Calculations with MS2 in VASP are used to locate the biaxial strain in the (0001) plane at which the density of AlSb (wurtzite) equals 4.08 g/cm³ to within 0.01 g/cm³. Runs are available only at 0, +0.75, +1.5 and +2.25 %.

Run 1 at 0 %: 4.20 g/cm³.
Because stretching a crystal usually lowers its density, a value that is too high calls for a move toward +1.5 %. That run gives 4.10 g/cm³.
The change was in the right direction but too small. Going further, to +2.25 %, gives 4.05 g/cm³.
Neither +1.5 % nor +2.25 % gives a result within the tolerance, although the target of 4.08 g/cm³ falls between them. These are neighbouring settings, so no other choice remains. The closest result is 4.10 g/cm³, for +1.5 %, and a straight line between the two points reaches the target at about +1.80 %.